## Matching the band gap of SnS2 (CdI2 type) to a target by changing the biaxial strain in the (0001) plane

We search for the biaxial strain in the (0001) plane that brings the band gap of SnS2 (CdI2 type) to 1.18 eV ± 0.02 eV. All runs use PBE+D3(BJ) in PySCF 2.15.1. The available settings are -2.4, -1.2, 0, +1.2 and +2.4 %. No other settings can be run.

The first run, at -1.2 %, gives 1.26 eV.

The result exceeds the target. With one point the direction is unknown, so we try 0 %, which gives 1.14 eV.

The target of 1.18 eV lies between the results for -1.2 % and 0 %, which are neighbouring settings. Neither result is within the tolerance. The closest is 0 %, with 1.14 eV. A straight line between the two results reaches the target at about -0.4 %.